## Adjusting pressure to reach a set volume per atom for Al3Ga4InSb8 (R3m)

Question: at which pressure does the volume per atom of Al3Ga4InSb8 (R3m) reach 28.7 Å³, within 0.1 Å³? Answered by calculations with PBEsol in VASP. Only the following settings are open for runs: 0, 1, 2 and 4 GPa.

At 4 GPa the first run gives 27.7 Å³. The value is too low. Pressure lowers the volume per atom, so the search moves to 1 GPa, which gives 29.0 Å³. From a linear estimate through the last two points, the target lies at about 1.7 GPa. The nearest setting available is 2 GPa, which gives 28.5 Å³. The target 28.7 Å³ falls between the results of the neighbouring settings 1 GPa and 2 GPa. Neither is within tolerance. Best available: 2 GPa, 28.5 Å³. By linear interpolation the target would be reached near 1.6 GPa.